### Elastic constant C44 among crystals of four elements

The task is to find, among 12 crystals of four elements, one with an elastic constant C44 of 40 GPa, within 3 GPa. Candidates are calculated one by one with rigid-ion Morse in LAMMPS 22 Jul 2025. The mean nearest-neighbour distance of every candidate has been calculated before. These values appear in the table.

| candidate | structure | mean nearest-neighbour distance (Å) |
|---|---|---|
| BaSrGe2O6 | P4/mmm | 2.083 |
| Ba2ZrGeO6 | P4/mmm | 2.140 |
| Ti2AlCuO6 | R3 | 1.888 |
| Ba4ZrSn3O12 | Im-3m | 2.233 |
| Mg4SiGeO8 | I-4 | 1.753 |
| Mg4GeSnO8 | P3m1 | 1.870 |
| Ba2CaSn3O9 | P-3m1 | 2.210 |
| Mg4TiSnO8 | F-43m | 1.923 |
| SrCaTi2O6 | P4/mmm | 2.095 |
| Sc4Zr2TiO12 | R-3 | 2.056 |
| BaSr2Sn3O9 | P-3m1 | 2.208 |
| Mg4Zn3NiO8 | P3m1 | 1.972 |

Earlier work on crystals of four elements links mean nearest-neighbour distance to elastic constant C44. A larger mean nearest-neighbour distance mostly comes with a higher elastic constant C44. The choice of candidates follows this.

1. The search begins with Mg4GeSnO8. The result is 20 GPa.
2. The result is below the target, so we pick a crystal with a larger mean nearest-neighbour distance. This is Mg4Zn3NiO8, with 1.972 Å. It yields 41 GPa.

This crystal is the one we were looking for. The search ends after two runs.